# Search for a wanted maximum zone-centre phonon frequency without LO shift among crystals of space group P3m1 that contain nitrogen

The goal is a maximum zone-centre phonon frequency without LO shift of 693.67 cm⁻¹, within 9.00 cm⁻¹, and the candidates are 11 crystals of space group P3m1 that contain nitrogen. Calculations with PBE in VASP 6.6.1 are done for one candidate at a time.

Earlier calculations give the mean nearest-neighbour distance of each candidate, as listed below.

```
candidate  mean nearest-neighbour distance (Å)
HgSiSbN                                  2.109
YScBN3                                   2.150
HgSiPN                                   2.003
HgSiBiN                                  2.140
AlGa5N6                                  1.950
Al4SbPN2                                 2.141
ScAlGa2N4                                1.964
HgSiAsN                                  2.039
ScGaIn2N4                                2.076
ScAlInN3                                 2.191
YScInN3                                  2.332
```

Among crystals of space group P3m1 that contain nitrogen, a larger mean nearest-neighbour distance has mostly gone together with a lower maximum zone-centre phonon frequency without LO shift in earlier results, and the search uses this to choose the next candidate.

The search begins with HgSiBiN. Its maximum zone-centre phonon frequency without LO shift is 782.05 cm⁻¹. Since the value is too high, the next choice is ScAlInN3, with a larger mean nearest-neighbour distance of 2.191 Å. The result is 645.82 cm⁻¹. A linear estimate puts the target at a mean nearest-neighbour distance of about 2.173 Å. Of the remaining crystals, YScBN3 comes closest with 2.150 Å, and its calculation gives 691.05 cm⁻¹. That value is close enough to 693.67 cm⁻¹, so this crystal is the one sought, found after three runs.